## The band gap of HfS2 (CdI2 type) as a function of biaxial strain in the (0001) plane, and where it meets the target

For HfS2 (CdI2 type), we look for the biaxial strain in the (0001) plane that brings the band gap to 0.80 eV, allowing a tolerance of 0.02 eV. Each run is a calculation with revPBE in GPAW. For the structures themselves we relied on a previous relaxation with PBE+D3(BJ). It is worth stating the constraint explicitly: the only settings available for runs are -3.6, -2.4, -1.2 and 0 %.

Starting at 0 %, we find 0.86 eV.

With the first run at one end of the range and its value too high, there is only one direction left to search. -2.4 % comes next and yields 0.64 eV.

A straight line through the last two runs reaches the target at about -0.7 %. The nearest available setting is -1.2 %, and it gives 0.80 eV.

That lies within the tolerance of the target, so the search ends here.